At which share of Si replaced by Cu does the density of states near the Fermi level of CoSi2 (fluorite) reach 0.8 states/eV per atom, within 0.1 states/eV per atom? This is determined here through PBE calculations in the unnamed code. Calculations are available only at the following settings: 0, 12.5, 62.5, 87.5 and 100 %.

At 87.5 %, the initial calculation yields 1.1 states/eV per atom.

This is too high. As a single run does not show which direction to take, a second run is made at 100 %. It gives 1.3 states/eV per atom.

The straight line through the previous two results meets the target at about 69 %. Taking the nearest available setting, 62.5 %, the value obtained is 0.8 states/eV per atom.

This lies within the tolerance, and the search ends here.